Calculations with PET-OMat-S in UPET, made one candidate at a time, are used to find which of 15 crystals that contain titanium reaches a density of 7.451 g/cm³, within 0.200 g/cm³.

What we do know beforehand is the mean atomic mass of every candidate, as follows.

```
candidate           mean atomic mass (u)
Ti4ZnSnC2 (P-6m2)                     50
Ti6AgAu (P4/mmm)                      74
Zr2Ti3N5 (C2/m)                       40
Ti4Al2CN (P-3m1)                      34
Ca2TiMoO6 (P4/mmm)                    32
TiSiO4 (I4_1md)                       23
Ti2TaNbAl12 (Pmmm)                    43
TiSiO4 (Cmmm)                         23
TiAl5 (R32)                           30
TiMoSi4 (Amm2)                        43
TiSiO4 (I-4)                          23
HfTiN2 (R3m)                          64
TiFe3 (P4/mmm)                        54
TiAlSi (Fdd2)                         34
TiTa2Si6 (C222)                       64
```

Looking at earlier results for crystals that contain titanium, a higher mean atomic mass generally comes with a higher density. This trend, limited to crystals that contain titanium, shapes the search.

1. First up is TiSiO4 (Cmmm): its density comes out at 4.138 g/cm³.
2. Too low, so we turn to a higher mean atomic mass, choosing Ti4ZnSnC2 (50 u), which gives 5.724 g/cm³.
3. The last result is too low. Going to a higher mean atomic mass means HfTiN2, with 64 u, and its result is 7.833 g/cm³.
4. Since the value is above the target, a crystal with a lower mean atomic mass comes next. TiFe3, whose mean atomic mass is 54 u, yields 7.359 g/cm³.

This crystal is the one the search set out to find.